Target: a mean nearest-neighbour distance of 2.253 Å ± 0.003 Å for Ti2FeS4 (spinel). Setting varied: biaxial strain in the (111) plane. Method: PBEsol, run in GPAW 26.7.0. Only the settings -1.5, 0, +1.5 and +3 % are available for runs.

Starting at 0 %, the result is 2.261 Å.

So far the value is too high, and stretching a crystal usually moves its atoms apart. Hence the next run uses -1.5 %. Result: 2.247 Å.

The target 2.253 Å lies between the results of the neighbouring settings -1.5 % and 0 %, yet both miss the tolerance. Closest: -1.5 %, giving 2.247 Å. Linear interpolation puts the target at about -0.9 %.